The aim is to find the strain along [110] under uniaxial stress that brings the uniaxial stress of FeN (zinc blende) to 3.998 GPa within 0.400 GPa, using optB88-vdW calculations performed in CP2K. The available runs are restricted to the settings -1.6, -0.8, +0.8 and +1.6 %.

Starting at -0.8 %, the calculation returns -1.863 GPa. As the current value is too low and more stretching needs more tensile stress, the search moves to +0.8 %. The result there is 1.864 GPa. A straight line through the last two runs reaches the target at about +1.72 %. The nearest available setting is +1.6 %, which gives 3.739 GPa. With this result the target of 3.998 GPa is met within the tolerance, and the search ends.

The following table summarises every run in the order in which it was carried out.

\begin{tabular}{lr}
\hline
strain (\%) & uniaxial stress (GPa) \\
\hline
-0.8 & -1.863 \\
0.8 & 1.864 \\
1.6 & 3.739 \\
\hline
\end{tabular}